Target: a transverse strain of 0.70 % for Ca (I4/mmm), tolerance 0.09 %. Variable: strain along [001] under uniaxial stress. Calculations: PET-OMat-S in UPET. The set of permitted settings is -2, -1, +1 and +2 %. Runs outside this set are not possible.

At −1 %, the first result is 0.51 %. The current value is too low. Since a crystal that is stretched in one direction usually shrinks across it, the next run uses −2 %. It gives 0.94 %. The results for the adjacent settings −2 % and −1 % enclose 0.70 %, yet each lies outside the tolerance. The closest result belongs to −1 % and amounts to 0.51 %. Joining the two results by a straight line gives an estimate of about −1.4 % for the target.